The task here is to find the pressure that brings the minimum direct gap of SF6 (Im-3m) to 15.29 eV, with a tolerance of 0.02 eV. The answer comes from calculations with LC-ωPBE using VASP. Before these calculations, the structures had been relaxed with another method, HSE06+D3. Calculations are available only at the following settings: 0, 2, 4, 6 and 8 GPa.

A first run at 6 GPa yields 15.52 eV. Too high, then. One result alone does not show the direction, so the next run is at 8 GPa. The result is 15.61 eV. If we draw a straight line through the last two results, it meets the target near 0.9 GPa. We run at 0 GPa, the closest setting available, and obtain 15.29 eV. This is within the tolerance of the target, so the search ends here.